We want to find the pressure at which the bulk modulus of SiO2 (rutile) comes to 332.0 GPa, to within 4.0 GPa, using PBEsol calculations in VASP. The setup allows runs at 0, 4, 8 and 16 GPa only, and nothing in between.

At 0 GPa, the starting point, the result is 294.2 GPa.

The first run already used the setting at the end of the range, and its value came out too low. Only settings on one side remain, so the next run used 8 GPa, which gave 332.5 GPa.

With 332.5 GPa at 8 GPa, the target is reached, and the search is complete after two runs.